# A target ionisation energy in films that contain oxygen

Which of these 10 films that contain oxygen has an ionisation energy of 7.10 eV, within 0.10 eV? We'll check them one by one, using HSE06 in VASP. We didn't relax the structures in this step. They'd been relaxed with PBE before.

We already know the band gap of each candidate from earlier calculations. Here they are.

| candidate | crystal structure | film | band gap (eV) |
|---|---|---|---|
| SrO(001) | rock salt | 10.4 Å | 3.4 |
| SiGeO4(110) | C222_1 | 5.1 Å | 5.9 |
| ScAlO3(001) | Pnma | 9.9 Å | 5.1 |
| Mg2ZnCdO4(010) | Cm | 5.1 Å | 3.2 |
| Zr3Ti3S4O8(001) | – | 8 Å, S at the surface | 2.5 |
| TiO2(010) | Pnma | 7.5 Å | 4.8 |
| HfTiO4(001) | P2/c | 7.7 Å | 3.8 |
| PbSb2O6(11-20) | P-31m | 10.8 Å | 3.5 |
| ZnWO4(001) | P2/c | 5.0 Å | 5.5 |
| SrZrO3(100) | Pnma | 5.9 Å | 4.5 |

Earlier results on films that contain oxygen tell us something. Band gaps and ionisation energies mostly rise together there. A larger band gap points to a higher ionisation energy. That guides the search.

1. Start with SiGeO4(110). It comes out at 9.77 eV.
2. The value is too high, so we move to a smaller band gap. We take HfTiO4(001) (3.8 eV) and get 7.10 eV.

So this is the crystal we were looking for.